The task is to find, among 11 crystals of space group C2/m that contain selenium, a crystal whose minimum direct gap is 0.97 eV within 0.03 eV. I run rev-vdW-DF2 in VASP 6.6.1 for one candidate after another.

For each candidate, the volume per atom is known from earlier work, and I collect the values in the following table.

```
candidate   volume per atom (Å³)
Sn2TeSe                     29.3
GeSnBi4Se8                  27.9
W2TeSe3                     21.8
Sn2SeS3                     24.0
Bi6Te7Se2                   33.7
InSe                        26.7
PtSnSe3S                    22.8
Sn2H2Se                     20.7
Sb2Se3                      27.2
GePSe3                      25.5
In2TeSe                     29.4
```

Among crystals of space group C2/m that contain selenium, earlier results show that a larger volume per atom mostly comes with a smaller minimum direct gap. So I use the volume per atom to decide which candidate to try.

For W2TeSe3, the first candidate, I get a minimum direct gap of 1.13 eV. The result is above the target. I therefore choose Sn2SeS3, with a larger volume per atom of 24.0 Å³, and get 0.99 eV. So this crystal is the one I wanted, and I stop here.